One of 9 crystals of space group I-4m2 with a minimum direct gap of 2.4 eV, within a tolerance of 0.3 eV, is sought. The candidates are calculated in turn with HSE03, using VASP 6.6.1. All calculations were performed on structures that had been relaxed with PBE beforehand.

Values of the mean atomic mass, known beforehand for every candidate, are collected in the following table.

```
candidate   mean atomic mass (u)
KAlF4                         24
Ga2In3P5                      64
AlIn2N3                       50
AlIn2P3                       58
AlIn2As3                      80
LaAgSO                        74
AlIn2Sb3                     104
KScF4                         27
Be2HgTe2Se                    92
```

For crystals of space group I-4m2, a higher mean atomic mass has mostly been found to go with a smaller minimum direct gap in earlier results, and the choice of the next candidate is guided accordingly.

As the first candidate, AlIn2Sb3 is taken. Its minimum direct gap comes out as 0.5 eV. To raise the result, a crystal with a lower mean atomic mass is required, and Be2HgTe2Se, with 92 u, is selected. It gives 1.2 eV. A linear estimate from the last two results puts the target at a mean atomic mass of about 71 u. The closest remaining candidate is LaAgSO (74 u), for which 2.4 eV is obtained. This crystal meets the target of 2.4 eV within the tolerance and is thus the one that was sought. The search required three runs.